# Setting the minimum direct gap of SrCaSn2O6 (Fm-3m) by adjusting the pressure

The task is to find the pressure that brings the minimum direct gap of SrCaSn2O6 (Fm-3m) to 1.79 eV within 0.03 eV. I use PBEsol in GPAW 26.7.0 for each run. Runs are only possible at 0, 2.5, 5 and 7.5 GPa.

The first run, at 0 GPa, gives 1.60 eV. I began with the setting at the end of the range. The value there is too low, so the remaining candidates all lie on one side, and I continue with 2.5 GPa, which gives 1.80 eV. This satisfies the tolerance, so no further run is needed. Interpolating between the runs, I would expect exactly 1.79 eV at about 2.38 GPa.